The aim was to find the biaxial strain in the (001) plane at which VAlFe2 (Heusler) attained a mean nearest-neighbour distance of 2.4108 Å within 0.0010 Å. Calculations were performed with LDA in CP2K 2026.2. Only the settings -1, -0.5, 0, +0.5 and +1 % were available for the calculations.

We started at 0 % and obtained 2.4169 Å. The result was too high, so the next setting was taken on the side indicated by the relation that stretching a crystal usually moves its atoms apart. -1 % was then calculated, giving 2.4061 Å. A linear estimate from the last two runs placed the target near -0.56 %. The run at -0.5 %, the closest available setting, yielded 2.4114 Å. With this value within the tolerance, the search ended.

The following table records every run described above, in chronological order.

| strain (%) | mean nearest-neighbour distance (Å) |
|---|---|
| 0 | 2.4169 |
| -1 | 2.4061 |
| -0.5 | 2.4114 |